At what pressure does the lattice parameter a of MoSO6 (Pmn2_1) reach 3.072 Å, within 0.001 Å? Calculations with rev-vdW-DF2 in VASP answer this. Runs are available only at 0, 0.5, 1 and 1.5 GPa.

The first run, at 0 GPa, gives 3.081 Å. The value so far is too high. It is known that pressure usually shortens the lattice parameters. The next setting is therefore 1 GPa. It gives 3.075 Å. The next setting comes from a straight line through the last two runs, which gives about 1.50 GPa. The nearest available choice is 1.5 GPa. The run there gives 3.072 Å. This is within the tolerance of the target. The search ends.